The aim here is to find the share of Sc replaced by In at which ScN (rock salt) attains a maximum zone-centre vibration frequency of 507.6 cm⁻¹, to within 3.0 cm⁻¹. The maximum zone-centre vibration frequency is computed with PET-OMAD-S in UPET. It should be kept in mind that the calculations were restricted to 0, 25, 50, 75 and 100 %.

The search opens with a run at 50 %, which gives 523.7 cm⁻¹. This is too high, and a single run does not show which way to go, so a second run is made at 0 %. It gives 546.4 cm⁻¹.

Fitting a straight line to the last two results gives an estimate of about 85 %. The nearest available choice is 75 %, where the calculation returns 506.0 cm⁻¹. The value falls within the tolerance, and the search stops here, having used three runs.